Here are 12 crystals that contain sulfur. We want one whose volume per atom comes to 24.719 Å³, within 0.400 Å³. Candidates are calculated one after another with rev-vdW-DF2 in VASP.

The mean atomic mass of each candidate is known in advance, as the table shows:

```
candidate,structure,mean atomic mass (u)
GaSb3Te2Se2S2,Cm,91
CuBS2,Amm2,35
ZnHgS2,P-3m1,83
HgSnS2,R3m,96
Sn2Se3S,P2/m,84
ZrSn3S8,Cm,59
TaWTe2S2,Cm,114
Cd2TeS,P-4m2,96
TiW3Se3S5,P3m1,83
SnPb4Te4S,R3m,149
SnSeS,P6_3mc,77
ZrHfSe3S,C2/m,90
```

For crystals that contain sulfur, the mean atomic mass and the volume per atom tend to rise together. Earlier results show that a higher mean atomic mass mostly means a larger volume per atom. The search follows that hint. The first candidate is ZrSn3S8. Its volume per atom comes out at 23.082 Å³. That is too low, so the next candidate should have a higher mean atomic mass. The choice is SnSeS, whose mean atomic mass is 77 u. It gives 24.788 Å³. That makes this crystal the answer. It took two runs to find it.